## Screening crystals of three elements by band gap

Our task is to find, among 12 crystals of three elements, a crystal with a band gap of 2.0 eV, within 0.2 eV. Each candidate gets its own TASK calculation in VASP 6.6.1. The structures we start from come out of an earlier relaxation with r2SCAN, not with the method used here.

Here is the mean atomic mass for all the candidates, known before we begin:

| candidate | structure | mean atomic mass (u) |
|---|---|---|
| MgCd2Se3 | Cc | 81 |
| NbInO4 | I-4m2 | 45 |
| SrTiO3 | R-3 | 37 |
| BaAuO2 | C2/m | 92 |
| AlGa3O6 | R3 | 33 |
| CdCN2 | R-3m | 38 |
| Cd3HgO4 | Pm-3m | 75 |
| LiTaO2 | P6_3/mmc | 55 |
| ScAuSi | half-Heusler | 90 |
| NbGaO4 | I-4m2 | 38 |
| TaVB2 | Amm2 | 63 |
| Si2BP | I-42d | 24 |

Among crystals of three elements, a higher mean atomic mass mostly goes with a smaller band gap, judging by earlier results. That guides our choice here.

We try AlGa3O6 first and find 5.3 eV.

Since we're above the target, we try Cd3HgO4, with its higher mean atomic mass of 75 u. It gives 0.0 eV.

Since we're below the target, we try NbInO4, with its lower mean atomic mass of 45 u. It gives 2.8 eV.

A straight line through the last two results puts the target at a mean atomic mass of about 54 u. Of the crystals left, LiTaO2 comes nearest, at 55 u, and gives 2.3 eV.

A straight line through the last two results aims at a mean atomic mass near 61 u. So we run TaVB2, whose mean atomic mass of 63 u is the closest left, and get 0.0 eV.

Look at what the five runs give us. Together with the search rule, they say the crystal we want has a mean atomic mass between 55 u and 63 u, with 2.0 eV as the aim. No candidate we have not tried yet lands in that range, so the search stops here. The nearest value belongs to LiTaO2, at 2.3 eV.